### Biaxial strain in the (001) plane as a control on the volume per atom of Al3InP4 (P-43m)

This exercise finds the biaxial strain in the (001) plane giving Al3InP4 (P-43m) a volume per atom of 22.041 Å³, within 0.020 Å³. All runs are SevenNet-l3i5 calculations in SevenNet. The choice of settings is limited to -0.5, 0, +0.5 and +1 %.

We start at 0 % and obtain 22.149 Å³. So far the result is too high. We know that stretching a crystal usually gives it more volume. This points to −0.5 % as the next setting, which gives 22.046 Å³. The deviation from the target of 22.041 Å³ is within the tolerance, so no further runs are needed.